The question is at which biaxial strain in the (110) plane the volume per atom of Ti3NbN4 (I4/mmm) reaches 10.02 Å³, within 0.01 Å³. Calculations with PBE in GPAW answer it. Runs are available only at -0.5, 0, +0.5 and +1 %.

The search starts at 0 %. The result is 9.91 Å³. So far the result is too low. Because stretching a crystal usually gives it more volume, the search moved to +1 %. That run gave 10.04 Å³. The target lies between the results at 0 % and +1 %. The next run is at +0.5 %, between them. It gives 9.98 Å³. No available setting reaches 10.02 Å³ within the tolerance. The bracketing neighbours are +0.5 % and +1 %. The closest result is 10.04 Å³, from +1 %. A straight line through both results crosses the target at roughly +0.83 %.